Problem: find one of 9 crystals of space group Cmcm with a band gap of 3.9 eV, allowing 0.1 eV. Calculations use PBE0@PBE in GPAW, one candidate at a time. All structures had been relaxed with PBE before these calculations were made.

Each candidate's mean atomic mass, known in advance, is given below.

| candidate | mean atomic mass (u) |
|---|---|
| Ga2Tl2Te3S | 120.38 |
| TaSbO5 | 54.67 |
| Zr3N2O3 | 43.71 |
| RbHO | 34.16 |
| Y3NbO7 | 42.87 |
| HfPbO3 | 86.74 |
| CdSn2O5 | 53.73 |
| ZnSn2O5 | 47.85 |
| NaBF4 | 18.30 |

In earlier results for crystals of space group Cmcm, crystals with a higher mean atomic mass mostly have a smaller band gap. This rule, which applies to crystals of space group Cmcm, directs the search.

The first run concerns TaSbO5 and gives 4.6 eV. The value exceeds the target, so the choice moves to a higher mean atomic mass. HfPbO3 (86.74 u) gives 3.9 eV. This is the required crystal. The search took two runs.